The question is which share of B replaced by In brings the heat capacity at 300 K of BN (zinc blende) to 13.7 J/(K·mol of atoms), within 0.6 J/(K·mol of atoms). Each run uses PET-OMAD-S in UPET. The search is limited to runs at 0, 25, 50, 75 and 100 %.

At 75 %, the result is 17.9 J/(K·mol of atoms). That is too high, and one run does not show which way to go. A second run at 25 % gives 13.8 J/(K·mol of atoms). That is close enough to 13.7 J/(K·mol of atoms), within tolerance, so no further run is made.